Finding which of the 11 lead-doped crystals has a change in volume per atom of 4.6 %, within 0.2 %, meant calculating the candidates one after the other, which I did with PBEsol in the unnamed plane-wave code.

The following table gives the distance to the site's neighbours of all the candidates, as found in earlier calculations.

| candidate | crystal structure | defect | mean distance to neighbours (Å) |
|---|---|---|---|
| NbWMo | P3m1 | Pb-doped, cell of 27 atoms | 2.8306 |
| Au6GeSn | Pmm2 | Pb-doped, cell of 32 atoms | 3.0211 |
| ZnS | zinc blende | Pb-doped, cell of 32 atoms | 2.7403 |
| ZnGa2O4 | spinel | Pb-doped, cell of 28 atoms | 2.2555 |
| Al3In | I4/mmm | Pb-doped, cell of 32 atoms | 3.1149 |
| Ta2GaC | P6_3/mmc | Pb-doped, cell of 32 atoms | 2.9974 |
| NbGaO4 | C2/m | Pb-doped, cell of 36 atoms | 2.2682 |
| YAlO3 | Pnma | Pb-doped, cell of 40 atoms | 2.2197 |
| Ga2InP3 | I-4m2 | Pb-doped, cell of 30 atoms | 2.6572 |
| AgAuTe4 | P2/c | Pb-doped, cell of 24 atoms | 3.0868 |
| AlGaIn2As2P2 | Fmm2 | Pb-doped, cell of 32 atoms | 2.7188 |

For lead-doped crystals, earlier results show the distance to the site's neighbours and change in volume per atom mostly move in opposite directions: where the distance to the site's neighbours is larger, the change in volume per atom is mostly smaller. That guided the choice.

For Pb-doped ZnS, the first one I calculated, the result was 3.9 %. Since the result was below the target, I moved to Pb-doped Ga2InP3, with a smaller distance to the site's neighbours of 2.6572 Å, and got 1.6 %. The rule of thumb failed for Pb-doped Ga2InP3, whose result lay further from the target, so the distance to the site's neighbours alone does not settle it. The search continued from that point. Since the result was below the target, I moved to Pb-doped YAlO3, with a smaller distance to the site's neighbours of 2.2197 Å, and got 6.2 %. The last two results, joined by a straight line, point to a distance to the site's neighbours of about 2.3719 Å. Among the remaining crystals Pb-doped NbGaO4 is closest, with 2.2682 Å, and it gave 4.5 %. That makes this crystal the one being looked for, and the search stops here.